Calculations with optB88-vdW in SIESTA tell us at which pressure the lattice parameter a of ZnSnSb2 (I-42d) equals 6.24 Å within 0.02 Å. Only the settings 0, 1, 2 and 4 GPa are available for a run, and the search stays within them.

We start at 2 GPa and obtain 6.29 Å.

The current result is too high. Since pressure usually shortens the lattice parameters, the next run moves to 4 GPa, which gives 6.21 Å.

Between 2 GPa and 4 GPa, which sit next to each other among the settings, the result crosses 6.24 Å. Neither value lies within the tolerance, so the search ends without a match. 4 GPa gives the nearest result, 6.21 Å. Interpolating linearly, the target falls at about 3.2 GPa.